Tuning the minimum optical phonon frequency of Ti3CN2 (P-3m1) by biaxial strain in the (0001) plane

The aim was to find the biaxial strain in the (0001) plane at which the minimum optical phonon frequency of Ti3CN2 (P-3m1) came to 164.1 cm⁻¹, within 0.5 cm⁻¹. The runs used PBE in the unnamed code. Only a fixed set of settings was available for the simulations: 0, +0.5, +1 and +1.5 %.

The first run, at 0 %, gave 167.4 cm⁻¹.

An extreme setting opened the search and produced a value above the target. The next step therefore went the only way left, to +0.5 %, where the result was 164.0 cm⁻¹. This result fell within the tolerance, so no further runs were needed. In all, the search took two runs.